# Finding the share of Pb replaced by Cd that gives SnPb2S3 (P2_1/m) a chosen density

Calculations with PBE in VASP determine the share of Pb replaced by Cd that brings the density of SnPb2S3 (P2_1/m) to 5.810 g/cm³ within 0.040 g/cm³. Only the settings 0, 25, 50, 75 and 100 % are available for runs.

Starting at 0 %, the result is 6.560 g/cm³. The first run used the extreme setting, and its value was too high, so only settings on one side remain. Next is 25 %, giving 6.295 g/cm³. By a straight line through the last two runs, the target lies at about 71 %. Run at 75 %, the nearest available: 5.731 g/cm³. The runs at 25 % and 75 % bracket the target. Next, 50 % between them, giving 5.825 g/cm³. The search is complete after four runs, as this result lies within tolerance.